### On the choice of biaxial strain in the (010) plane that gives NaHO (P2_1/m) a desired minimum direct gap

For NaHO (P2_1/m), the aim is to find the biaxial strain in the (010) plane at which the minimum direct gap comes to 3.10 eV within 0.01 eV. Calculations with PBE, carried out in CP2K, settle the matter. It should be said that the structures were not relaxed in these calculations but had been relaxed beforehand with PBEsol. Runs are possible at no settings other than 0, +0.75, +1.5 and +2.25 %, so the question can be answered only to within the spacing of this set.

At 0 %, the starting point, the result is 3.13 eV.

The search began at an end of the available settings, where the result proved too high. With every remaining option on the opposite side, the natural next step was +0.75 %, and it produced 3.06 eV. No available setting gives a result within the tolerance. The target 3.10 eV falls between the results for the neighbouring settings 0 % and +0.75 %, yet both remain too far from it. Of these, 0 % comes closest, at 3.13 eV. Interpolating linearly between them, the target would be reached near +0.32 %.